Question: at which share of Te replaced by Se does the mean nearest-neighbour distance of InSbTe3 (single layer) reach 2.882 Å, within 0.010 Å? Answered with PBEsol calculations in GPAW. Runs are limited to 0, 16.7, 66.7, 83.3 and 100 %.

Run 1 at 83.3 % yields 2.767 Å. Too low. One run does not show which way to go, so a second run is made at 66.7 %: 2.785 Å. Still short of the target. Going further, to 16.7 %, gives 2.876 Å. That lies close enough to the target of 2.882 Å, and the search stops here after three runs.